# Search over strain along [1-100] under uniaxial stress for a specified mean nearest-neighbour distance of NaCoO2 (R-3m)

The aim is to find the strain along [1-100] under uniaxial stress that brings the mean nearest-neighbour distance of NaCoO2 (R-3m) to 2.0483 Å, within a tolerance of 0.0002 Å. The calculations are carried out with PET-OMat-S in UPET 0.3.1. The accessible settings are limited to -1, -0.5, 0, +0.5 and +1 %, and the answer is therefore confined to these values.

The series began at -1 %, with a result of 2.0408 Å.

It is known that stretching a crystal usually moves its atoms apart. As the present value is too low, the search moved to 0 %, which gave 2.0483 Å. The target is thus met within the tolerance, and the search concludes.